The task is to find one of 8 crystals of space group Imm2 whose effective electron mass is 0.35 mₑ, within 0.04 mₑ. The effective electron mass is obtained from calculations with revPBE in SIESTA 5.4.2, made for a single candidate at a time. It should be said that the structures were not relaxed in these calculations but had been relaxed beforehand with PBE.

For each of the candidates, the band gap has been determined in previous calculations. The values are as follows.

| candidate | band gap (eV) |
|---|---|
| Sc4AlIn2N7 | 1.1 |
| CaHfAl2O6 | 4.2 |
| YSc4AlInN7 | 0.7 |
| YNbO4 | 3.8 |
| BaHfAl2O6 | 3.9 |
| Si4SnC5 | 0.9 |
| HfAl2PbO6 | 3.1 |
| Ga3In2AsP4 | 0.9 |

The candidates are chosen with a rule drawn from earlier results for crystals of space group Imm2, in which those with a larger band gap have mostly shown a larger effective electron mass.

The search starts with CaHfAl2O6, and the result is 1.18 mₑ. This is too high, so a crystal with a smaller band gap comes next: Sc4AlIn2N7, whose band gap is 1.1 eV. It gives 0.34 mₑ. This is the crystal that was sought, and the search ends here.